**Tuning the density of ZrHfNbN3 (Imm2) by biaxial strain in the (100) plane**

This entry tracks a search for the biaxial strain in the (100) plane that brings the density of ZrHfNbN3 (Imm2) to 9.40 g/cm³, within 0.01 g/cm³, using PBE calculations in Quantum ESPRESSO. Calculations are available only at the following settings: 0, +0.75, +1.5 and +2.25 %.

Starting from 0 %, the first result is 9.68 g/cm³. The value so far is too high. Since stretching a crystal usually lowers its density, the next setting to try is +1.5 %, which gives 9.49 g/cm³. A straight-line estimate through the last two runs lands at about +2.21 %. Since +2.25 % is the nearest available setting, that was run next, giving 9.40 g/cm³. This is within the tolerance of the target, so the search stops here after three runs.